# Screening crystals that contain zirconium for a target maximum lasting d-shell moment

This search targets a maximum lasting d-shell moment of 0.074 μB, within 0.010 μB, among 13 crystals that contain zirconium. Each candidate is calculated separately with PBEsol+DMFT in w2dynamics. The structures used here were obtained from an earlier relaxation with PBEsol. The calculations assume a paramagnet at 600 K. Earlier calculations give the maximum instantaneous d-shell moment of each candidate:

| candidate | structure | max. instantaneous moment of a d shell (μB) |
|---|---|---|
| ZrTaV4 | Pmma | 1.910 |
| ZrHfTiN3 | Imm2 | 1.446 |
| Zr3Al3Ag2Pd | P-62m | 0.776 |
| Zr2HfNbS8 | C222 | 1.681 |
| ZrGa5Co | P4/mmm | 1.341 |
| Zr3Al3PdRh2 | P-62m | 1.224 |
| ZrV3C4 | Pm-3m | 1.739 |
| ZrTi | P-6m2 | 1.671 |
| ZrTaV4 | I2_12_12_1 | 1.911 |
| ZrTi | WC type | 1.658 |
| ZrWMoN3 | Imm2 | 1.687 |
| ZrTiNbN3 | Imm2 | 1.605 |
| Zr2HfVS8 | C222 | 1.940 |

Prior data on crystals that contain zirconium link a larger maximum instantaneous d-shell moment with a larger maximum lasting d-shell moment in most cases. This relation directs the search.

1. First, ZrTaV4 (Pmma) is calculated, yielding 0.305 μB.
2. Since the value lies above the target, we choose ZrTiNbN3, a crystal with a smaller maximum instantaneous d-shell moment (1.605 μB). It returns 0.108 μB.
3. This is too high, so a crystal with a smaller maximum instantaneous d-shell moment follows: ZrHfTiN3, with 1.446 μB. It gives 0.148 μB.
4. The rule of thumb fails for ZrHfTiN3, whose result moved away from the target. The maximum instantaneous d-shell moment alone does not decide the outcome. To lower the result, the search moves to a smaller maximum instantaneous d-shell moment with Zr3Al3PdRh2 (1.224 μB), which gives 0.023 μB.
5. Linear estimation gives a maximum instantaneous d-shell moment of about 1.315 μB for the target. Among the candidates left, ZrGa5Co lies nearest at 1.341 μB, and its result is 0.075 μB.

The search concludes with this crystal, which matches the target.